Screening crystals of two elements for a crystal with a given elastic constant C11

The task is to pick, from 10 crystals of two elements, a crystal with an elastic constant C11 of 177 GPa within 9 GPa. We calculate the elastic constant C11 with optB88-vdW in CP2K 2026.2, one candidate at a time.

Earlier calculations provide the formation energy of each candidate, and we list these values here.

```
candidate           formation energy (eV/atom)
AlRu (CsCl type)                         -0.63
LiAu2 (CdI2 type)                        -0.35
AuSi (NiAs type)                          0.20
HfRu (CsCl type)                         -0.86
SiGe (P3m1)                               0.04
SiSn (zinc blende)                        0.17
Ge3Sb4 (Fd-3m)                            0.32
WSe2 (P6_3/mmc)                          -0.54
HfS2 (CdI2 type)                         -1.87
TiZn3 (Cu3Au type)                       -0.19
```

Earlier results for crystals of two elements show that those with a higher formation energy mostly have a lower elastic constant C11. This guides the choice of the next candidate.

1. A first calculation for SiSn yields an elastic constant C11 of 89 GPa.
2. Since the result is too low, we move to LiAu2, whose formation energy of -0.35 eV/atom is lower. Its result is 161 GPa.
3. From a linear estimate based on the last two candidates, a formation energy of about -0.47 eV/atom should meet the target. The nearest remaining crystal is WSe2, with -0.54 eV/atom, and its result is 181 GPa.

It matches the target of 177 GPa, and the search stops with this crystal.